Calculations with MACE-MPA-0 in MACE were used to find the biaxial strain in the (001) plane at which Co4NiSi10 (Immm) has a volume per atom of 13.15 Å³, within 0.02 Å³. Calculations are available only at -1.6, -0.8, 0, +0.8 and +1.6 %.

The initial run at 0 % resulted in 13.03 Å³.
So far the result is too low. It is known that stretching a crystal usually gives it more volume. The search therefore moves to +1.6 %. There the value is 13.27 Å³.
A straight line through the last two runs reaches the target at about +0.80 %. The nearest available setting is +0.8 %, which gave 13.15 Å³.
This lies within the tolerance of the target value. No further runs are needed.